# Crystals that contain bromine: identification of a crystal with a specified effective hole mass

A crystal with an effective hole mass of 0.6 mₑ (tolerance 0.1 mₑ) is sought among 13 crystals that contain bromine. Each candidate is calculated in turn, using PBE in VASP.

Values of minimum direct gap for the candidates are known from earlier calculations and are given in the following table.

```
candidate            minimum direct gap (eV)
Tl12Br8NF (P4/m)                         1.0
K5Br4Cl (I4/mmm)                         4.4
Li4BrCl3 (Cmmm)                          5.4
LiAgBrCl (P4/mmm)                        3.2
Y3SiBrN4 (P-43m)                         2.1
NaInBr4 (R-3m)                           1.3
Ba2MgBr6 (P-3m1)                         3.3
Ag2HBr (P4/nmm)                          1.3
Rb3BrCl2 (P-3m1)                         4.5
Cs4RbI3Br2 (P4/mmm)                      3.7
Na4LiBr5 (I4/mmm)                        4.1
NaSnBr2Cl (P4/mmm)                       0.5
Cs2Pb2I3Br3 (Pmmm)                       1.4
```

Earlier results for crystals that contain bromine show that those with a larger minimum direct gap mostly have a larger effective hole mass. This trend, which holds for crystals that contain bromine, was used to guide the choice.

1. The search begins with Na4LiBr5, which gives 1.4 mₑ.
2. Above target, hence a candidate with a smaller minimum direct gap: LiAgBrCl (minimum direct gap 3.2 eV) gives 0.6 mₑ.

This crystal is the one sought, and the search ends here.